Among 12 crystals that contain nickel, which one has a Drude plasma energy of 4.6 eV? The tolerance is 0.1 eV. Candidates are calculated one after another with PBEsol in the unnamed plane-wave code. The candidates and their Fermi velocities, known from earlier calculations, are shown in the table below.

```
candidate  structure  mean Fermi velocity (×10⁵ m/s)
NiCu2         I4/mmm                           4.394
NiAgSn2        P-3m1                           7.979
Al2NiRu       P4/mmm                           5.318
VAlNi2       Heusler                           2.314
VNi3          I4/mmm                           2.733
LaNi            Cmcm                           3.959
InNiCu2       P4/mmm                           5.969
NbNi3         I4/mmm                           4.033
NiCu3         I4/mmm                           5.409
TaAlNiIr        P4mm                           4.924
NiCu2Pt       I4/mmm                           3.157
NiAgRh2       I4/mmm                           2.950
```

Earlier results for crystals that contain nickel show that those with a higher Fermi velocity mostly have a higher Drude plasma energy. This trend guides the choice of candidates.

1. First, VNi3 is calculated. The result is 3.9 eV.
2. Too low, so we move to a higher Fermi velocity. The candidate is LaNi, at 3.959 ×10⁵ m/s. The calculation yields 4.6 eV.

The search stops at LaNi. Its value of 4.6 eV lies close enough to 4.6 eV.